I ran MACE-MPA-0 in MACE to find the biaxial strain in the (0001) plane at which MgSiAs2 (R-3m) reaches a density of 4.365 g/cm³. The tolerance was 0.008 g/cm³. At the moment the only settings I can compute are 0, +1, +2 and +3 %.

The first run, at 0 %, gives 4.469 g/cm³. The current value is too high. The relevant fact here is that stretching a crystal usually lowers its density. Following it, the next setting is +1 %. That run gives 4.417 g/cm³. A straight line through the last two runs reaches the target at about +2.0 %. The nearest available setting is +2 %, which gives 4.365 g/cm³. This one is within the tolerance. The search is finished.